A target Fermi velocity among crystals of space group P-6m2

The task is to find which of 8 crystals of space group P-6m2 has a Fermi velocity of 6.901 ×10⁵ m/s, within 0.100 ×10⁵ m/s. The Fermi velocity is calculated for one candidate at a time, with LDA in VASP. From earlier calculations, the mean nearest-neighbour distance of each candidate is already known, and the values are listed below.

| candidate | mean nearest-neighbour distance (Å) |
|---|---|
| ZrNbN2 | 2.204 |
| NiCu2Sn | 2.380 |
| InAu2Sn | 2.785 |
| ZrTiN2 | 2.162 |
| HfNbN2 | 2.197 |
| Au2PdSn | 2.705 |
| TiNbN2 | 2.130 |
| SnPbAs2 | 2.790 |

Within crystals of space group P-6m2, those with a larger mean nearest-neighbour distance have in earlier results mostly shown a higher Fermi velocity, so the mean nearest-neighbour distance serves as a guide when choosing among the candidates.

The first candidate is HfNbN2, whose Fermi velocity comes out at 4.804 ×10⁵ m/s. As this falls short, the next choice is Au2PdSn, whose mean nearest-neighbour distance of 2.705 Å is larger, and its result is 6.956 ×10⁵ m/s. This crystal satisfies the target of 6.901 ×10⁵ m/s, which ends the search.